We seek the share of Si replaced by As at which SiGe (Iba2) attains a lattice parameter b of 6.803 Å, within 0.003 Å, using PBEsol calculations in GPAW. Calculations are, however, available only at 0, 6.25, 12.5 and 25 %, so the answer must be drawn from these settings alone.

Starting at 0 %, one obtains 6.770 Å. At the extreme setting tried first, the value came out too low. This leaves only the settings on one side of it, and of these 6.25 % is the next to be tried, yielding 6.786 Å. Drawing a straight line through the two most recent results, one expects the target at roughly 12.9 %. At 12.5 %, the nearest available setting, the value is 6.803 Å. This falls within the tolerance, and the search concludes after three runs.